Our target is an effective hole mass of 1.227 mₑ for SrCa2Ti3O9 (Amm2), within 0.005 mₑ. We vary the strain along [100] under uniaxial stress and calculate each setting with PBE in CP2K. The calculations start from crystal structures that PBEsol has already relaxed. We restrict the search to -4.5, -3, -1.5 and 0 %, since these are the only settings at which a run is possible.

Our first setting is 0 %. It gives 1.206 mₑ.
Our first choice is the setting at one end of the range, and the result is too low. Only one side is left to search. We continue with -3 %, which gives 1.261 mₑ.
The last two runs, joined by a straight line, put the target at about -1.1 %. We take -1.5 % as the nearest setting and find 1.229 mₑ.
This is within the tolerance, so the search stops here.